### A search among crystals of space group P3m1 for a chosen transverse speed of sound

The task: among 10 crystals of space group P3m1, find one with a transverse speed of sound of 1.837 km/s, within 0.060 km/s. Each candidate is calculated in turn with SevenNet-l3i5 in SevenNet.

The volume per atom of every candidate is known from earlier calculations. Here they are.

| candidate | volume per atom (Å³) |
|---|---|
| Ta2WCN2 | 10.8 |
| Al2Ga4P3N3 | 15.8 |
| Ti3Mo3Si2C4 | 12.1 |
| Ta2VCN2 | 10.4 |
| GaInAs2 | 26.8 |
| GaInN2 | 13.9 |
| NbSi7C8 | 10.9 |
| GaInP2 | 23.7 |
| MgCd5Se3S3 | 27.5 |
| AlGa4InAs6 | 24.8 |

We can use a trend here. Earlier results for crystals of space group P3m1 show that the transverse speed of sound is mostly lower where the volume per atom is larger. This points to the next candidate.

1. The first candidate is GaInN2. Its transverse speed of sound comes out at 3.173 km/s.
2. Above target, so the search turns to a larger volume per atom. GaInP2 has 23.7 Å³ and gives 2.828 km/s.
3. The value is above the target. Next is MgCd5Se3S3, with a larger volume per atom of 27.5 Å³. It gives 1.828 km/s.

The result matches 1.837 km/s within the tolerance. The search among the crystals stops here.